**Adjusting thickness of a film with (10-10) faces to set the minimum direct gap of CdO (wurtzite)**

Calculations with PBEsol in VASP were used to find the thickness of a film with (10-10) faces at which the minimum direct gap of CdO (wurtzite) came to 0.616 eV, to within 0.020 eV. Runs were available for 6.3, 9.4, 12.6 and 15.7 Å, and only for these.

The search began at 15.7 Å, which gave 0.165 eV. With the first run at the end of the range and its value too low, only one direction was left to search. The run at 12.6 Å followed and returned 0.242 eV. The last step went the right way but not far enough, so 6.3 Å, further on, was run next. It gave 0.622 eV. The result lay within the tolerance of the target, so no further runs were made.